Out of 10 crystals that contain chromium, the aim was to find one with an elastic constant C11 of 82.1 GPa, allowing 20.0 GPa. Candidates were calculated one after another with SevenNet-l3i5 in SevenNet. Before the search, we gathered the mean nearest-neighbour distance of each candidate from earlier calculations:

```json
[
  {"candidate": "TaCrC2 (R-3m)", "mean nearest-neighbour distance (Å)": 2.117},
  {"candidate": "Cr2GeO4 (spinel)", "mean nearest-neighbour distance (Å)": 2.068},
  {"candidate": "Cr6CoRuN2 (P4/mmm)", "mean nearest-neighbour distance (Å)": 2.040},
  {"candidate": "CrMoN2 (P4/mmm)", "mean nearest-neighbour distance (Å)": 2.119},
  {"candidate": "Ti3Cr3Al2C4 (P-3m1)", "mean nearest-neighbour distance (Å)": 2.147},
  {"candidate": "ZrCr3N4 (R-3m)", "mean nearest-neighbour distance (Å)": 2.109},
  {"candidate": "HfTiCrN3 (P3m1)", "mean nearest-neighbour distance (Å)": 2.128},
  {"candidate": "MnCrSe2 (P4/mmm)", "mean nearest-neighbour distance (Å)": 2.667},
  {"candidate": "ZrCrSb2 (P-3m1)", "mean nearest-neighbour distance (Å)": 2.785},
  {"candidate": "CrPb2 (P6_222)", "mean nearest-neighbour distance (Å)": 3.236}
]
```

For crystals that contain chromium, earlier results indicated that a larger mean nearest-neighbour distance mostly went with a lower elastic constant C11. We used this to choose among the candidates.

The search started with HfTiCrN3. Its elastic constant C11 was 296.9 GPa.

The last value exceeded the target, so MnCrSe2, with its larger mean nearest-neighbour distance of 2.667 Å, was calculated next, giving 77.0 GPa.

The value was close enough to 82.1 GPa, and the search stopped with this crystal.